This search aimed to find, among 16 crystals of four elements, one whose minimum direct gap came within 0.2 eV of 2.0 eV. Each candidate was calculated in turn with PBEsol+D3 using SIESTA.

The table below lists the volume per atom of the candidates, as obtained in earlier calculations.

```
candidate              volume per atom (Å³)
Al4Te2SeS (P3m1)                     26.685
AlGaIn2As4 (Pm)                      25.345
MgGaInO4 (R3m)                       11.756
Mg2ZnCdO4 (Pm)                       12.739
CsNaGeF6 (F-43m)                     16.768
MgZnCdS3 (P3m1)                      21.912
Ga6Sb2As3P (Pmm2)                    24.076
Sr2Sb2S3O2 (C2/m)                    20.863
GaAgTeSe (I2_12_12_1)                26.729
KAg2PS4 (I-42m)                      21.150
Ba2Zn3As2O2 (I4/mmm)                 18.195
AlGa3Sb2P2 (Amm2)                    24.205
MgHgTeSe (Pmm2)                      30.288
Mg2HgTe2Se (I-4m2)                   30.928
K2CaC2O6 (R-3m)                      13.321
Zn4CdSe4S (Imm2)                     22.624
```

Earlier results for crystals of four elements showed that those with a larger volume per atom mostly had a smaller minimum direct gap, and this guided the choice of candidates.

1. Starting with AlGa3Sb2P2, the minimum direct gap was found to be 0.3 eV.
2. As the result lay below the target, CsNaGeF6 was taken next for its smaller volume per atom of 16.768 Å³, and it gave 5.6 eV.
3. The last two results, joined by a straight line, pointed to a volume per atom of about 21.820 Å³. The nearest remaining candidate, MgZnCdS3 with 21.912 Å³, gave 1.9 eV.

This crystal met the target within the tolerance, which concluded the search after three runs.